Finding the biaxial strain in the (110) plane at which Sr2HfTiO6 (P4/mmm) reaches a target effective electron mass

For Sr2HfTiO6 (P4/mmm), the aim is to find the biaxial strain in the (110) plane at which the effective electron mass comes to 0.734 mₑ, within 0.006 mₑ, using PBE calculations in SIESTA 5.4.2. Within this work, runs are possible at 0, +1.5, +3 and +4.5 % and at no other settings.

A first run is made at 0 % and gives 0.641 mₑ. Because the opening run already used the outermost setting and came out too low, the search could move in one direction only. The next run used +3 %, with the result 0.720 mₑ. Although the last step moved toward the target, it fell short, and +4.5 % is tried next, giving 0.749 mₑ. No setting reaches the target. The neighbouring settings +3 % and +4.5 % give results on either side of 0.734 mₑ, but neither lies within the tolerance. The closer of the two is +3 %, with 0.720 mₑ. A straight line between the two results reaches the target at about +3.7 %.